To find which of 11 crystals of four elements reaches a maximum atomic spin moment of 1.4 μB (within 0.2 μB), candidates were run one by one with PBE in CP2K. Prior to the calculations, each structure was relaxed with PBEsol.

Known values of the density of states near the Fermi level, from earlier calculations, are as follows.

```
candidate	DOS within 0.2 eV of the Fermi level (states/eV per atom)
Mn3HgTe3S (P3m1)	0.261
CaTiCd4Sb4 (P2/m)	0.379
Co2NiCu2Ru3 (C222)	1.428
CeRuPO (P4/nmm)	0.275
Ba2FeMoO6 (Fm-3m)	0.185
Hf2VMo2N5 (R3m)	0.470
Al3CoNiRh (P4mm)	0.384
Na2OsBr3Cl3 (Fmm2)	0.504
TaFePb2O6 (P4/mmm)	0.241
SrHfFe2O6 (R32)	0.455
V2NiIrSi2 (R3m)	0.765
```

Earlier results for crystals of four elements show that those with a higher density of states near the Fermi level mostly have a smaller maximum atomic spin moment. This guides the choice of candidates.

V2NiIrSi2 was calculated first and gives 0.9 μB. With the result too low, the search moves to Na2OsBr3Cl3, whose density of states near the Fermi level is 0.504 states/eV per atom, a lower value. It yields 1.5 μB. That matches the target of 1.4 μB, and the search ends after two runs.